Among 10 crystals that contain germanium, we are looking for one whose minimum direct gap is 1.19 eV, to within 0.07 eV. Each candidate is calculated in turn with r2SCAN in VASP. For each candidate, the mean nearest-neighbour distance is already known from earlier calculations. The values are collected in the following table.

```
candidate,mean nearest-neighbour distance (Å)
ZnGe2O5 (P-1),1.816
AgGeBO4 (I-4),1.643
Ge4TeS3 (R-3m),2.747
GeS2 (P3_121),2.231
GeClF (P4/nmm),2.498
WGeO4 (R-3m),1.769
Si9Ge (R3m),2.357
HfSi2GeO8 (Pm),1.832
KGe2Br5 (I4/mcm),2.679
GeTe2 (P4_12_12),2.593
```

For crystals that contain germanium, earlier results point to an opposite trend: a larger mean nearest-neighbour distance mostly means a smaller minimum direct gap. That trend guides our choice.

The first candidate is AgGeBO4, and its minimum direct gap comes out at 2.62 eV.

The result is above the target. We therefore move to a larger mean nearest-neighbour distance and try Si9Ge (2.357 Å), which gives 1.75 eV.

The value lies above the target, so we turn to GeTe2, whose mean nearest-neighbour distance of 2.593 Å is larger. It comes out at 1.18 eV.

This is the crystal that meets the target, found after three runs.